### Finding the biaxial strain in the (001) plane that gives ZrSn2S6 (C2/m) a chosen mean nearest-neighbour distance

At what biaxial strain in the (001) plane does the mean nearest-neighbour distance of ZrSn2S6 (C2/m) come to 2.567 Å, give or take 0.001 Å? This search answers the question with rev-vdW-DF2 calculations run in Quantum ESPRESSO 7.5. Runs are available at -2.25, -1.5, -0.75 and 0 % and at no other settings.

We begin at −1.5 % and obtain 2.563 Å.

The value obtained so far is too low. Since stretching a crystal usually moves its atoms apart, the next run uses −0.75 %, which gives 2.569 Å.

The search ends without a match. The target of 2.567 Å falls between the results of −1.5 % and −0.75 %, which are adjacent among the available settings, yet neither comes within the tolerance. Of the two, −0.75 % is closer, at 2.569 Å, and linear interpolation puts the target near −1.00 %.